The question was which of 11 films that contain oxygen had an electron affinity of 4.8 eV, within 0.1 eV. The electron affinity was calculated for one candidate at a time with PBEsol in VASP. Below, each candidate is listed with its mean nearest-neighbour distance, taken from earlier calculations.

\begin{tabular}{lrrr}
\hline
candidate & crystal structure & film & mean nearest-neighbour distance (Å) \\
\hline
LaLuCO(11-20) & R3m & 5.3 Å & 2.2382 \\
SiGeO4(100) & Cmmm & 6.1 Å & 1.7457 \\
GeO2(0001) & P3\_121 & 5.7 Å & 1.6997 \\
Sc2O3(11-20) & R-3 & 10.7 Å & 2.0238 \\
Na3PS3O(001) & – & 14 Å, O at the surface & 2.2400 \\
LaGaO3(11-20) & R-3c & 11.1 Å & 2.0246 \\
Sr2ScVO6(100) & I4/m & 11.1 Å & 1.9734 \\
Zn2SO(010) & Cm & 10.4 Å & 2.0201 \\
Al2CO(11-20) & R3m & 8.1 Å & 1.8731 \\
YOF(0001) & R-3m & 18.8 Å & 2.2941 \\
SnO2(001) & Pbcn & 5.3 Å & 2.0067 \\
\hline
\end{tabular}

In earlier results for films that contain oxygen, those with a larger mean nearest-neighbour distance tended to have a smaller electron affinity. Candidates were chosen with this in mind.

SiGeO4(100) was calculated first. Its electron affinity was 5.0 eV. The result was too high, so a crystal with a larger mean nearest-neighbour distance was taken next: Al2CO(11-20), whose mean nearest-neighbour distance is 1.8731 Å. It gave 4.8 eV. As this crystal met the target of 4.8 eV, it was taken as the result of the search.